# Finding the biaxial strain in the (001) plane that gives W2Mo2Te5Se3 (Pm) the strain normal to the plane we want

This example shows how to search for the biaxial strain in the (001) plane that brings the strain normal to the plane of W2Mo2Te5Se3 (Pm) to 0.7 %, within 0.1 %. Each run is a PBE+D3(BJ) calculation in the unnamed plane-wave code. We are limited to a fixed set of settings here, namely -1.5, -0.75, +0.75 and +1.5 %, so no other values can be chosen.

Our first calculation is at −1.5 %. The result is 1.5 %. So far the value is too high. Since a crystal that is stretched in a plane usually gets thinner across it, the next setting to try is +0.75 %, which gives −0.7 %. A linear estimate from the last two runs points to about −0.68 %. The nearest setting we can use is −0.75 %, and it gives 0.7 %. That is close enough to the target of 0.7 %, and we can stop.

To sum up, the following table gathers the runs described so far, listed in the order in which they were done.

```
strain (%)	normal strain (%)
-1.5	1.5
0.75	-0.7
-0.75	0.7
```